### Search for the share of Pt replaced by Ni at which Pt (fcc) reaches a given density

At which share of Pt replaced by Ni does the density of Pt (fcc) reach 10.809 g/cm³, within 0.700 g/cm³? Calculations with PBE in VASP answer this. Calculations can be run at 0, 25, 50, 75 and 100 % and at no other settings.

At 0 %, the first calculation gives 20.744 g/cm³. Result of the first run, at the edge of the range: too high. The search therefore moves to the only side left and runs 25 %, obtaining 18.367 g/cm³. Since the last step fell short, the next run goes on to 75 % and gives 12.631 g/cm³. From a straight line through the last two results, the target lies near 91 %. At 100 %, the closest available setting, the result is 8.962 g/cm³. The results for 75 % and 100 % bracket 10.809 g/cm³, and no setting lies between them. Both miss the tolerance. 75 % is the closer, at 12.631 g/cm³. A straight line through the two results crosses the target at about 87 %.